At what share of Pd replaced by Pt does the lattice parameter a of Pd4SiGe3 (I4mm) reach 4.9321 Å, to within 0.0040 Å? We answer this with calculations using PBE in VASP. The runs are restricted to 0, 25, 50, 75 and 100 %, and no other settings can be used.

A first run at 75 % yields 4.9980 Å. Since the value is too high and one run cannot indicate the direction, we try 100 % next. This gives 5.0205 Å. A straight line through the last two runs reaches the target at about 2 %. The nearest available setting is 0 %, which gives 4.9325 Å. This result is close enough to the target, so no further runs are needed.